**Searching crystals of space group R3m for a given minimum direct gap**

Here the task is to find, among 9 crystals of space group R3m, a crystal whose minimum direct gap is 0.7 eV, with a tolerance of 0.1 eV. Each candidate is calculated separately with PBE+D3, running Quantum ESPRESSO. These values rest on structures that had already been relaxed, using PBEsol rather than the present method. What I have to start with is the mean atomic mass of each candidate, listed below.

```
candidate    mean atomic mass (u)
Al3In4As4P3                  66.6
AlInP2                       50.9
BaCO3                        39.5
GaInP2                       61.6
AlBP2                        24.9
LiAlS2                       24.5
GaInN2                       53.1
Cd2TeSe                     107.8
SiC                          20.0
```

Earlier results tell me that, for crystals of space group R3m, the minimum direct gap mostly goes down when the mean atomic mass goes up. This guides which candidate I try next.

The first candidate is Al3In4As4P3. It gives 0.5 eV.

That is too low, so I turn to a crystal with a lower mean atomic mass: GaInP2, at 61.6 u. It gives 0.7 eV.

This is near enough to 0.7 eV, and I take this crystal as the one sought.